The question was which of 9 crystals that contain magnesium comes to an elastic constant C13 of 24 GPa, within 1 GPa. I calculated the elastic constant C13 one candidate at a time with PBEsol in VASP. The table below lists the formation energy of each candidate, taken from earlier calculations.

| candidate | structure | formation energy (eV/atom) |
|---|---|---|
| BaMgAl3 | I-4m2 | -0.20 |
| MgBeSe2 | R-3m | -0.75 |
| BaMg4 | I4/mmm | 0.02 |
| Mg2Ga3InO8 | R-3m | -2.16 |
| MgZn2BeTe4 | P3m1 | -0.44 |
| Mg2Cd2TeSe3 | P3m1 | -0.79 |
| Ba2MgS3 | P-3m1 | -1.82 |
| Mg3Zn2CdS6 | P3m1 | -1.06 |
| MgZn5Te6 | P3m1 | -0.46 |

Earlier results for crystals that contain magnesium show that those with a higher formation energy mostly have a lower elastic constant C13, and I used this to guide the choice.

I started with Mg2Ga3InO8, whose elastic constant C13 came out at 98 GPa. This was too high, which called for a higher formation energy. I chose BaMgAl3 at -0.20 eV/atom, and the result was 33 GPa. Being too high, the result pointed to a crystal with a higher formation energy. That was BaMg4, at 0.02 eV/atom, with a result of 24 GPa. This is therefore the crystal the search was meant to find, reached after three runs.